From a set of 13 rubidium-doped crystals that contain oxygen, a crystal with a change in volume per atom of 2.297 % (tolerance 0.060 %) is sought. The calculations are carried out with PBEsol in VASP, for one candidate at a time. The distance to the site's neighbours of each candidate is known from earlier calculations and is listed below.

```
candidate,crystal structure,defect,mean distance to neighbours (Å)
SrTiO3,cubic perovskite,"Rb-doped, cell of 40 atoms",2.8335
KClO3,R3m,"Rb-doped, cell of 35 atoms",3.0105
K3GaO3,C2/m,"Rb-doped, cell of 28 atoms",2.8360
CsHSO4,P2_1/c,"Rb-doped, cell of 28 atoms",3.2349
Ba2TiPbO6,Fm-3m,"Rb-doped, cell of 30 atoms",2.9699
BaZrO3,cubic perovskite,"Rb-doped, cell of 40 atoms",3.0328
K3TaO8,I-42m,"Rb-doped, cell of 24 atoms",2.8065
Ba2HfTiO6,Fm-3m,"Rb-doped, cell of 40 atoms",2.9197
Ba2ZnTeO6,Fm-3m,"Rb-doped, cell of 30 atoms",2.9238
K3NaS2O8,P-3m1,"Rb-doped, cell of 42 atoms",2.6754
Ba2ZrPbO6,Fm-3m,"Rb-doped, cell of 40 atoms",3.0743
BaTiO3,P4mm,"Rb-doped, cell of 40 atoms",2.8724
Ba5SrO6,C2/m,"Rb-doped, cell of 24 atoms",2.8858
```

In earlier results for rubidium-doped crystals that contain oxygen, those with a larger distance to the site's neighbours have, for the most part, a smaller change in volume per atom. The selection of candidates takes this into account.

The search begins with Rb-doped Ba2ZrPbO6, for which the calculated change in volume per atom is 0.313 %. Too low. The search turns to Rb-doped K3TaO8, whose distance to the site's neighbours of 2.8065 Å is smaller, and finds 2.272 %. This is close enough to the target of 2.297 %, and the search concludes with this crystal after two runs.